Calculations with PBE0@PBE in GPAW were used to locate the strain along [0001] under uniaxial stress at which the minimum direct gap of Mg2SnF6 (P-62m) came to 6.163 eV, within 0.007 eV. Structural relaxation had been performed beforehand with PBEsol. Only the settings -1, -0.5, 0, +0.5 and +1 % were available for the calculations.

The starting point was 0 %, with a result of 6.183 eV. The result exceeded the target. Since one run could not indicate the direction, a further run followed at -0.5 %, which gave 6.146 eV. The results for -0.5 % and 0 %, adjacent among the available settings, enclosed the target of 6.163 eV, but both missed the tolerance. With 6.146 eV, -0.5 % was the closer of the two. A linear estimate between them located the target near -0.27 %.